At what biaxial strain in the (0001) plane does the strain normal to the plane of GaN (wurtzite) come to 1.031 %, within 0.100 %? Calculations with Tersoff in LAMMPS answer this. The available settings are limited to -1.5, -0.75, +0.75 and +1.5 %.

Starting at +1.5 %, the result is -0.936 %. Our current value is too low, and a crystal that is stretched in a plane usually gets thinner across it. The search therefore moves to -0.75 %, which gives 0.494 %. From a straight line through the previous two runs, the estimate is about -1.59 %. The next run is at -1.5 %, as near to it as we can get, giving 1.000 %. This lies within the tolerance around the target of 1.031 %, and the search stops after three runs.